Band gap of GaSe (single layer) as a function of biaxial strain in its plane

At which biaxial strain in its plane does the band gap of GaSe (single layer) come to 1.83 eV, within 0.03 eV? Calculations with SCAN, performed in VASP, are used to answer this. Only the following settings can be evaluated: 0, +0.75, +1.5 and +2.25 %.

At 0 %, the initial run gives 2.35 eV. The first run used the setting at one end of the available range, and its result was too high. Only settings on one side therefore remain, and the next run uses +0.75 %. It gives 2.18 eV. The linear estimate based on the last two runs is approximately +2.29 %. The closest setting that can be used is +2.25 %, and it yields 1.84 eV. This is within the tolerance of the target, and the search ends.